Exercise: at which share of Nb replaced by Cr does the lattice parameter a of TaNbN2 (P-6) reach 5.081 Å, within 0.008 Å? Calculations with SevenNet-0 in SevenNet 0.13.0 answer this. We may compute the crystal at 0, 33.3, 66.7 and 100 % and at no other setting.

A first run at 0 % yields 5.239 Å. Too high already at the end setting: this leaves only the settings on one side. Trying 66.7 % next gives 5.104 Å. Not far enough yet. The next run, further along at 100 %, gives 5.077 Å. This matches 5.081 Å within the tolerance, which ends the search.